# Films with (001) faces: screening for a target net spin moment per atom

Our aim is a crystal with a net spin moment per atom of 1.592 μB, within 0.050 μB, among 12 films with (001) faces. We calculate candidates one after the other with LDA in FLEUR. We relax the crystal structures with PBEsol before these calculations. The candidates and their densities of states near the Fermi level, known from earlier calculations, appear in the table.

```
candidate      crystal structure                     film  DOS within 0.2 eV of the Fermi level (states/eV per atom)
PrN(001)               rock salt                    5.0 Å                                                       5.19
MnAlGe(001)               P4/nmm                   17.5 Å                                                       0.69
Fe3CoNi(001)                   –  13 Å, Co at the surface                                                       1.33
Fe3Ni2(001)                    –  13 Å, Ni at the surface                                                       1.15
Co5Ni(001)                  P2/m                    6.0 Å                                                       1.45
Ga2Fe5B3(001)                  –   7 Å, Ga at the surface                                                       0.75
FeCo2(001)                I4/mmm                   21.3 Å                                                       1.32
Co2Ni3(001)                 Immm                   18.4 Å                                                       1.28
Fe3NiPt(001)                   –  13 Å, Pt at the surface                                                       1.16
HoN(001)               rock salt                    4.8 Å                                                       7.49
FeCoSnO3(001)                  –  13 Å, Sn at the surface                                                       0.64
FeB(001)                    Cmcm                    8.9 Å                                                       0.84
```

The search relies on earlier results for films with (001) faces, in which a higher density of states near the Fermi level mostly comes with a larger net spin moment per atom.

The search begins with MnAlGe(001). Its net spin moment per atom is 0.608 μB. Too low. We therefore turn to PrN(001), whose density of states near the Fermi level is higher at 5.19 states/eV per atom, and obtain 0.947 μB. The result is too low, so we move to a crystal with a higher density of states near the Fermi level: HoN(001), with 7.49 states/eV per atom. It gives 1.995 μB. This report ends the search with no match. The results and the search rule narrow the density of states near the Fermi level of the wanted crystal to a range from 5.19 states/eV per atom to 7.49 states/eV per atom. The candidates we have not yet tried all lie outside that range. Of the results we have, HoN(001)'s 1.995 μB comes closest.